Finding the share of Mg replaced by Cd that gives MgZnO2 (R3m) a chosen longitudinal speed of sound

At which share of Mg replaced by Cd does the longitudinal speed of sound of MgZnO2 (R3m) reach 5.272 km/s, within 0.080 km/s? Calculations with SevenNet-l3i5 in SevenNet answer this. Calculations are available only at the following settings: 0, 33.3, 66.7 and 100 %.

The search begins at 100 %, where the result is 4.920 km/s. Since the first run already sat at one end of the range of settings and its value was too low, the remaining candidates all lie on one side of it. Of these, 66.7 % comes next, and it gives 5.302 km/s. The search therefore ends after two runs, since the result is within the tolerance.